Problem: find the pressure for which the volume per atom of YScAl2N4 (Cmmm) is 10.60 Å³, within 0.04 Å³. Method: calculations with PET-MAD-S 1.6, carried out in UPET. Runs are possible at 0, 4, 8, 12 and 16 GPa and at no other setting.

The first run, at 0 GPa, gives 10.97 Å³. The value so far is too high. Since pressure lowers the volume per atom, the next setting to try is 8 GPa, which gives 10.58 Å³. The search is therefore complete after two runs, with the result within the tolerance. The exact value of 10.60 Å³ would lie at about 7.59 GPa, by interpolation between the runs.